Locating a crystal with a set elastic constant C12 among crystals of the CsCl type

The elastic constant C12 of 8 crystals of the CsCl type is calculated one candidate at a time, with r2SCAN in VASP, until one reaches 64.6 GPa within 6.0 GPa. Earlier calculations give the volume per atom for each candidate, as follows.

```
candidate  volume per atom (Å³)
CaHg                     26.623
MgTi                     18.720
BaHg                     35.903
HfCu                     16.577
HfPt                     18.133
SrHg                     31.253
MnPt                     15.084
KI                       39.550
```

Earlier results for crystals of the CsCl type show that a larger volume per atom mostly goes with a lower elastic constant C12. This guides the choice of candidates. Starting with CaHg gives an elastic constant C12 of 31.4 GPa. The value falls short of the target, so the next candidate has a smaller volume per atom. MgTi, at 18.720 Å³, gives 66.7 GPa. This is within the tolerance, and the search stops at this crystal after two runs.